We looked for a crystal with a band gap of 1.301 eV, give or take 0.060 eV, among 8 crystals that contain arsenic. Candidates were calculated one by one with GLLB-SC in GPAW 26.7.0. All geometries were relaxed with r2SCAN first, and the values here were calculated on those.

The table below gives the known mean atomic mass of each candidate.

```
candidate    structure  mean atomic mass (u)
Y4AsClO4          P2/m                 53.00
CdSiAs2          I-42d                 72.58
MgSnAs2          I-42d                 73.21
B2SbAs              Cm                 54.58
MgGeAs2          I-42d                 61.69
Al2AsP            P3m1                 39.96
MgSiAs2          I-42d                 50.56
AlGa2In2As5         Cm                 77.07
```

In earlier results for crystals that contain arsenic, the ones with a higher mean atomic mass have mostly had a smaller band gap. We use this to pick the next candidate. The search begins with Y4AsClO4, at 2.402 eV. Since that is too high, we pick CdSiAs2, whose mean atomic mass is higher at 72.58 u. Its result is 1.270 eV. So this is the crystal we were looking for.